**The linear thermal expansion coefficient at 300 K of ZrInCu2 (Heusler) as a function of pressure**

Using PET-OMAD-S in UPET, I searched for the pressure that brings the linear thermal expansion coefficient at 300 K of ZrInCu2 (Heusler) to 12.12 ×10⁻⁶/K, within 0.10 ×10⁻⁶/K. The available settings are 0, 2, 4, 6 and 8 GPa. No runs are possible between or beyond these values.

The first run, at 0 GPa, gave 14.26 ×10⁻⁶/K. Starting from the extreme setting gave a result above the target, so there was only one direction left to go. I moved to 2 GPa, and the result was 13.37 ×10⁻⁶/K.

A straight line through the last two runs reaches the target at about 4.8 GPa. The nearest setting available is 4 GPa, and it gave 12.56 ×10⁻⁶/K. The last two runs put the target at about 5.1 GPa on a straight line. At 6 GPa, the nearest available setting, I got 11.82 ×10⁻⁶/K. This search ended without a match. 4 GPa and 6 GPa are next to each other among the available settings, and their results enclose 12.12 ×10⁻⁶/K, yet both fall outside the tolerance. I record 6 GPa as the closest, with 11.82 ×10⁻⁶/K. Interpolating linearly between them puts the target at about 5.2 GPa.